# Crystals of space group P6_3/mmc: selection by effective hole mass

Using LDA in SIESTA 5.4.2, the effective hole mass is calculated for candidates from a set of 10 crystals of space group P6_3/mmc, one after another, until one reaches 0.225 mₑ within 0.040 mₑ. Earlier calculations give the minimum direct gap of each candidate, as listed in the following table.

\begin{tabular}{lr}
\hline
candidate & minimum direct gap (eV) \\
\hline
LiNbO2 & 1.6 \\
InS & 0.7 \\
RbMgBO3 & 4.3 \\
Zr2SN2 & 1.5 \\
KMgBO3 & 4.2 \\
MoSe2 & 1.5 \\
NaTaO2 & 1.5 \\
Na3Sb & 0.5 \\
LiTaO2 & 1.9 \\
LiYO2 & 3.4 \\
\hline
\end{tabular}

In earlier results for crystals of space group P6_3/mmc, those with a larger minimum direct gap mostly had a larger effective hole mass. The search relies on this trend when choosing candidates.

For the first candidate, NaTaO2, the calculated effective hole mass is 0.606 mₑ. This is too high, so the next candidate should have a smaller minimum direct gap: Na3Sb, with 0.5 eV. It gives 0.214 mₑ. This is close enough to the target of 0.225 mₑ, and the search among the crystals ends here.